## Selecting among crystals of space group P1 by band gap

The runs below search 9 crystals of space group P1 for one with a band gap of 0.6 eV, within 0.1 eV. Candidates are taken in turn, and each is calculated with LAK in VASP 6.6.1. The calculations start from crystal structures that had previously been relaxed with PBE.

For every candidate, the mean atomic mass is known in advance and is listed in the following table.

```
candidate        mean atomic mass (u)
Pd4AsP3Br4                      76.09
Al2CuAgSe2S2                    55.93
AlGa2In3N6                      49.58
ZrHf2SnSe8                      99.89
Si2GePbN4O2                     42.40
Ta2Nb2As3P                     100.43
RbKIn2B2P4H2O18                 26.32
Co2NiCu3Ir2                     93.95
GaInAs2                         83.60
```

For crystals of space group P1, earlier results show that the mean atomic mass and the band gap mostly move in opposite directions, with a higher mean atomic mass usually meaning a smaller band gap. This pattern guided which candidates were tried.

The search starts with Ta2Nb2As3P, whose band gap comes out at 0.0 eV. Since the value lies below the target, the search moves to a lower mean atomic mass and takes Co2NiCu3Ir2 (93.95 u), which yields 0.0 eV. The value falls short, so GaInAs2 is calculated next, as its mean atomic mass of 83.60 u is lower. This gives 0.5 eV. With this the search ended, since this crystal meets the target of 0.6 eV, after three runs in total.